For Pr2TiNiO6 (Fm-3m), a density of 7.60 g/cm³ is wanted, with a tolerance of 0.02 g/cm³. The pressure is changed from run to run, and the density is calculated each time with PBEsol in VASP. For this question, the settings at which runs can be carried out are 0, 4, 8 and 12 GPa, and no others.

The search is started at 0 GPa, where 7.19 g/cm³ is obtained. A value that is too low has been obtained. As pressure raises the density, the next run is made at 4 GPa. This run yields 7.33 g/cm³. If a straight line is drawn through the last two results, the target is reached at about 11.7 GPa. The run is made at the nearest available setting, 12 GPa, and gives 7.59 g/cm³. This is within the tolerance, so the search is complete.

The runs are collected in the following table in the order in which they were carried out.

| pressure (GPa) | density (g/cm³) |
|---|---|
| 0 | 7.19 |
| 4 | 7.33 |
| 12 | 7.59 |